Which of 11 crystals of space group P6_3/mmc has a density of 4.84 g/cm³, within 0.40 g/cm³? We calculated the density with HSE06 in the unnamed plane-wave code, one candidate at a time.

The table gives the mean atomic mass, known beforehand for all candidates.

| candidate | mean atomic mass (u) |
|---|---|
| Os3Ge | 161 |
| ZrAlNi2 | 59 |
| GaInO3 | 47 |
| SrZnSi | 60 |
| Cr3Sn | 69 |
| LuAuO2 | 101 |
| MoN | 55 |
| ZrNi2Sb | 83 |
| Nb2Al3Ni | 54 |
| LuTaN2 | 96 |
| Al3Co | 35 |

Among crystals of space group P6_3/mmc, a higher mean atomic mass mostly goes with a higher density, according to earlier results. This trend guided the search.

MoN was calculated first. It gives 9.35 g/cm³.

The value is too high. The next candidate, Al3Co, has a lower mean atomic mass of 35 u and gives 4.26 g/cm³.

A linear estimate places the target near a mean atomic mass of 37 u. The closest remaining candidate is GaInO3, with 47 u, which gives 6.73 g/cm³.

The search ended without a match. From the results so far and the search rule, the wanted crystal should have a mean atomic mass between 35 u and 47 u. None of the untried candidates lies in this range. The closest result was that of Al3Co, with 4.26 g/cm³.